# Finding a suitable refractive index among crystals with the cubic perovskite structure

We have 9 crystals with the cubic perovskite structure and want one with a refractive index of 3.1, within 0.1. The refractive index is calculated for one candidate at a time, with PBE using VASP.

We begin with what is already known. Earlier calculations provide the band gap for every candidate, and these values are collected here.

```
candidate  band gap (eV)
RbMgF3               6.9
KMgF3                7.0
NaMgF3               5.9
PbZrO3               2.3
CsMgF3               6.7
NaTaO3               2.3
CsCaF3               6.9
TiGeO3               2.0
SrZrO3               3.3
```

Among crystals with the cubic perovskite structure, earlier results show a general pattern: where the band gap is larger, the refractive index is mostly lower. This helps guide the search. Our first choice is CsMgF3, and its refractive index turns out to be 1.6. Below the target: a smaller band gap is needed, and PbZrO3, at 2.3 eV, gives 2.6. That is too low, so the next candidate should have a smaller band gap: TiGeO3, at 2.0 eV. It gives 3.1. Since the result lies within the tolerance of the target, this is the crystal we were searching for.